Calculations with PBE+D3(BJ) in GPAW 26.7.0 are carried out at several settings of pressure in order to determine where the lattice parameter c of HfSe2 (CdI2 type) reaches 5.84 Å, within 0.01 Å. Runs can be carried out at 0, 1, 2, 3 and 4 GPa only.

The search begins at 0 GPa, where the result is 6.07 Å. At this stage the result is too high. It is known that pressure usually shortens the lattice parameters. The search therefore moves to 1 GPa, where the calculated value is 5.97 Å.

On a linear estimate from the last two runs, the target lies near 2.3 GPa. The closest setting available is 2 GPa, and the result there is 5.90 Å. A straight line through the last two runs reaches the target at about 2.9 GPa. The nearest available setting is 3 GPa, which gives 5.84 Å. The result matches the target within the tolerance, and the workflow stops after four runs.